Question: at which share of C replaced by Ge does the density of Si3Sn2C5 (P3m1) reach 4.766 g/cm³, within 0.020 g/cm³? Calculations with PBE in VASP 6.6.1 answer it. We can run at 0, 20, 60, 80 and 100 % only.

First run at 20 %: 4.937 g/cm³.
This is above the target. With a single run the direction is unclear, so 80 % is tried next: 4.631 g/cm³.
A straight line through the last two runs reaches the target at about 54 %. The nearest available setting, 60 %, gives 4.771 g/cm³.
With this result inside the tolerance, the search is complete.